The aim here is a volume per atom of 10.970 Å³ for CrInO3 (Pna2_1), accurate to 0.020 Å³, and the setting to vary is the biaxial strain in the (100) plane. All runs use PBE in VASP 6.6.1. The calculations are limited to a fixed set of settings, namely 0, +0.8, +1.6 and +2.4 %, and no values in between are available.

At 0 %, the starting point, the result is 10.907 Å³. The value so far is too low. Since stretching a crystal usually gives it more volume, the next setting should lie on the side this indicates, and so we take +0.8 %, which gives 11.014 Å³. So the search stops short. The results for 0 % and +0.8 %, which are adjacent settings, bracket the target of 10.970 Å³, but neither is close enough. Of the two, +0.8 % comes nearer, at 11.014 Å³. Drawing a straight line between them, the target would be reached at about +0.47 %.